Tuning the maximum zone-centre vibration frequency of C (diamond) by share of C replaced by Si

Goal: find the share of C replaced by Si that brings the maximum zone-centre vibration frequency of C (diamond) to 1298.48 cm⁻¹, give or take 40.00 cm⁻¹. Method: PBE, code: the unnamed code. The setup allows runs at 0, 25, 50, 87.5 and 100 % and at nothing in between.

A first calculation at 25 % yields 1036.17 cm⁻¹. Below target. To learn which way the value moves, we run at 87.5 % as well and obtain 573.33 cm⁻¹. The last step went the wrong way, so we go to the other side, to 0 %. It gives 1289.63 cm⁻¹. The result lies within the tolerance, and we stop the search at this point.

The runs described above are listed below in the order in which they were made.

| share replaced (%) | max. vibration at Γ (cm⁻¹) |
|---|---|
| 25 | 1036.17 |
| 87.5 | 573.33 |
| 0 | 1289.63 |